The search described below seeks the share of Mo replaced by Cr at which WMoN2 (R3) has a lattice parameter c of 16.9004 Å, within 0.0400 Å, with every run done with PET-OMat-S in UPET 0.3.1. Runs are available at 0, 33.3, 66.7 and 100 % and at no other settings, which means the setting in question can only be one of these.

The first run, at 33.3 %, gives 17.1611 Å. Being too high, this value calls for a second run to settle the direction, made at 66.7 % and giving 16.9193 Å. This satisfies the tolerance, and the search is complete.